For AgGaS2 (I-42d), the thickness of a film with (110) faces is sought at which the minimum direct gap equals 3.52 eV to within 0.01 eV. The runs are done with PBE0@PBE in GPAW. Geometries were taken from a prior relaxation with r2SCAN. The available settings are limited to 6, 8, 10 and 12 Å.

Starting at 10 Å gives a value of 3.59 eV.

Too high, but the direction is not yet known, so the next run is at 12 Å. It gives 3.51 eV.

The value is close enough to the target, so no further run is needed. The search took two runs.